# Search over biaxial strain in the (0001) plane for a target phonon-limited hole mobility at 300 K normal to the strained plane of SrAlSiH (P3m1)

For SrAlSiH (P3m1), the question was at which biaxial strain in the (0001) plane its phonon-limited hole mobility at 300 K normal to the strained plane would equal 153.9 cm²/(V s), within 0.6 cm²/(V s). It was answered with PBEsol calculations run in Quantum ESPRESSO 7.5. The mobility also draws on other calculations: HSE06 bands from VASP, and GGA electron–phonon couplings from Quantum ESPRESSO. Only -2.25, -1.5, -0.75 and 0 % were available as settings for the runs.

A first run was made at 0 %, giving 159.7 cm²/(V s).

Starting from an extreme setting gave a value that was too high. With every remaining setting on one side, -0.75 % was tried next, and the result was 158.6 cm²/(V s).

The direction was right, but the target was not yet reached, so -2.25 % came next and gave 146.9 cm²/(V s).

From the last two runs, a linear estimate placed the target near -1.35 %. The closest setting that could be used was -1.5 %, where the value was 154.3 cm²/(V s).

That value was close enough to 153.9 cm²/(V s), and the search stopped there, having taken four runs.